Locating a specified band gap among crystals that contain arsenic

Target: a band gap of 3.2 eV, within 0.2 eV, among 12 crystals that contain arsenic. Each candidate is calculated with HSE06@PBE in GPAW 26.7.0, one after the other. A prior relaxation with PBE provided the crystal structures for these calculations. The mean atomic mass of each candidate is already known and is listed below.

| candidate | structure | mean atomic mass (u) |
|---|---|---|
| Cs3RbPd2Bi2As2 | Amm2 | 126 |
| TaAsP4O10 | Pc | 34 |
| Ba3BAsO3 | P6_3/mmc | 68 |
| Al2B3As5 | C2 | 46 |
| Ga6AsP5 | Pmm2 | 54 |
| Al3In3As5P | P3m1 | 69 |
| Ca6AsPCl6 | P4/mmm | 40 |
| BaCaYAsO6 | F-43m | 44 |
| CaBe2As2 | P-3m1 | 42 |
| LiAsF6 | R-3 | 24 |
| Na2AuAs | Cmcm | 79 |
| TaNb2AsO10 | Pm | 43 |

The choice of candidate follows a trend from earlier results for crystals that contain arsenic: where the mean atomic mass is higher, the band gap is mostly smaller.

For Ga6AsP5, the first candidate, the result is 2.1 eV.

The result lies below the target. Next is Ca6AsPCl6, whose mean atomic mass of 40 u is lower, and the calculation gives 2.9 eV.

The linear estimate from the last two results is a mean atomic mass of about 35 u. The closest remaining candidate is TaAsP4O10, with 34 u. It gives 3.2 eV.

That is within the tolerance, which ends the search with this crystal.